### Ionisation energy across films that contain germanium

This entry looks for an ionisation energy of 5.7 eV, to within 0.1 eV, among 10 films that contain germanium, calculating one candidate at a time with HSE06 in the unnamed plane-wave code. Relaxation of the structures was done separately, with r2SCAN, ahead of these runs.

The table below collects the band gap of each candidate, known from previous calculations.

| candidate | crystal structure | film | band gap (eV) |
|---|---|---|---|
| TiNiGe(110) | half-Heusler | 11.9 Å | 0.5 |
| Cu2GeTeS2(100) | Imm2 | 3.9 Å | 1.4 |
| HfGeSe(100) | P4/nmm | 7.4 Å | 0.2 |
| Cu2GeS3(100) | Imm2 | 5.6 Å | 0.6 |
| Si6GeC(11-20) | R3m | 3.7 Å | 1.1 |
| HgGeS(11-20) | P3m1 | 5.3 Å | 1.7 |
| BaAlGeF(101) | P4/nmm | 7.7 Å | 0.4 |
| CuGeAsSe(11-20) | R3m | 7.9 Å | 0.9 |
| Mg2Ge(110) | antifluorite | 11.2 Å | 0.6 |
| Si2GeSn(11-20) | R3m | 10.3 Å, H-capped | 1.6 |

For films that contain germanium, past results show a larger band gap usually together with a higher ionisation energy. Candidates are picked accordingly.

Starting with Cu2GeTeS2(100), the result is 5.4 eV.

Too low. Next is Si2GeSn(11-20), which has a larger band gap (1.6 eV), giving 4.8 eV.

This goes the wrong way, with Si2GeSn(11-20) further from the target than the previous candidate. More than band gap matters here, and the search carries on. With the value too low, HgGeS(11-20) comes next for its larger band gap of 1.7 eV, and it gives 5.7 eV.

Close enough to 5.7 eV. This crystal is the one, found after three runs.